At which thickness of a film with (010) faces does the mean nearest-neighbour distance of MgSiN2 (Pna2_1) reach 1.786 Å, within 0.002 Å? We answer this with r2SCAN calculations in VASP. Calculations can be done at 6.5, 9.7, 12.9 and 16.2 Å only, which sets the resolution of the answer.

At 6.5 Å, the first result is 1.767 Å.

Run one was made at the edge of the available settings. Its value was too low, which leaves settings on one side only. Setting 9.7 Å comes next and gives 1.786 Å.

The result is close enough to 1.786 Å, and no further runs are needed.